## Solving for pressure: the volume per atom of CaCuSO (Pmmm)

The task: find the pressure at which CaCuSO (Pmmm) has a volume per atom of 14.103 Å³, to within 0.200 Å³. We compute with MACE-MPA-0 in MACE 0.3.16. Runs are possible at 0, 5, 10, 15 and 20 GPa, and at no other setting.

The search begins at 0 GPa, which gives 16.717 Å³. We know that pressure lowers the volume per atom. With the current value too high, this points to 10 GPa, which yields 14.853 Å³. The last two runs, joined by a straight line, reach the target near 14.0 GPa. The run at 15 GPa, the nearest setting, returns 14.161 Å³. With this run the target 14.103 Å³ is met within the tolerance. The search is complete after three runs.